Problem: find the thickness of a film with (001) faces for which the calculated minimum direct gap of BaSe (rock salt) lies within 0.010 eV of 2.311 eV. Method: r2SCAN, in GPAW. Only the following settings are available for runs: 6.7, 10, 13.3 and 16.7 Å.

We begin at 10 Å and obtain 2.350 eV.

This is too high, and one run cannot tell us which way to go. A second run at 16.7 Å gives 2.272 eV.

Between 10 Å and 16.7 Å the value must pass the target. Trying 13.3 Å, we get 2.305 eV.

The value falls within the tolerance, so no further runs are needed. In all, the search took three runs.